## A search of crystals that contain scandium for a given density

Which of 10 crystals that contain scandium reaches a density of 5.062 g/cm³, within 0.080 g/cm³? Candidates are calculated one after another with PBE in the unnamed code.

Candidates and their mean atomic mass, known beforehand:

```
candidate   structure  mean atomic mass (u)
ScAl3As4        P-6m2                  53.2
Sc3C       Cu3Au type                  36.7
Sc2SiF2      P6_3/mmc                  31.2
Sc7As           P-3m1                  48.7
ScIn4           Pm-3m                 100.8
Sc5SbSe2         Cmcm                  63.1
ScSi10          P-31m                  29.6
Sc4Ta           Pm-3m                  72.2
Sc2GaS           Cmmm                  47.9
ScTa3          P4/mmm                 147.0
```

The choice is guided by earlier results for crystals that contain scandium: where the mean atomic mass is higher, the density is mostly higher as well.

The search starts with Sc2GaS: density is 3.257 g/cm³.

Sc4Ta follows, chosen for its higher mean atomic mass of 72.2 u. Result: 5.194 g/cm³.

Estimating linearly, the target corresponds to a mean atomic mass of about 70.5 u. Sc5SbSe2, at 63.1 u, is run next and gives 5.075 g/cm³.

The result lies within the tolerance, so the search stops at this crystal.